To find the share of Cd replaced by Mg at which ZnCdO2 (P3m1) has a density of 4.814 g/cm³ (within 0.090 g/cm³), I ran a series of MACE-MPA-0 calculations in MACE. The available settings are limited to 0, 33.3, 66.7 and 100 %, so the answer has to be taken from among these.

At 33.3 %, the calculation gives 5.429 g/cm³. Too high, but with only one run the direction is unknown. A run at 66.7 % gave 4.837 g/cm³. This lies within the tolerance, so the search ends here.